For FeGe (P6/mmm), I want to know at which share of Ge replaced by Pb the net spin moment per atom equals 0.7 μB to within 0.1 μB. I run VASP 6.6.1 with v2-sregTM at a series of settings to find out. I did not relax the structures in this step. They come from an earlier relaxation with PBEsol. My runs are restricted to 0, 33.3, 66.7 and 100 %.

At 33.3 % I get 0.9 μB. This is too high. One run does not tell me which direction to go, so I made a second run at 100 %, which gives 1.2 μB. The last step went the wrong way. The next run, at 0 % on the opposite side, gives 0.7 μB. With that, the target of 0.7 μB is met within the tolerance, after three runs in total.